## Locating the strain along [111] under uniaxial stress at which HfN (rock salt) reached the desired volume per atom

Calculations with HSE06 in the unnamed plane-wave code were made to find at which strain along [111] under uniaxial stress the volume per atom of HfN (rock salt) would come to 11.55 Å³, with a tolerance of 0.01 Å³. No settings other than -1.2, 0, +1.2 and +2.4 % could be used for the runs.

At +1.2 %, the first calculation yielded 11.61 Å³.
The value obtained so far was too high. Since stretching a crystal usually gives it more volume, the next run used 0 %, which gave 11.55 Å³.
The result was therefore close enough to the target of 11.55 Å³, and no further runs were made.